Sought here is the biaxial strain in the (0001) plane at which MgSnTeS (R3m) attains a volume per atom of 25.27 Å³, within 0.02 Å³, as calculated with r2SCAN+rVV10 in VASP. Calculations can only be run at -1.5, -1, -0.5 and 0 %.

A first run at 0 % results in 25.46 Å³. So far the value is too high. Since stretching a crystal usually gives it more volume, the next setting lies on the side that corrects this, and −1 % gives 25.27 Å³. This lies within the tolerance, and the search ends here.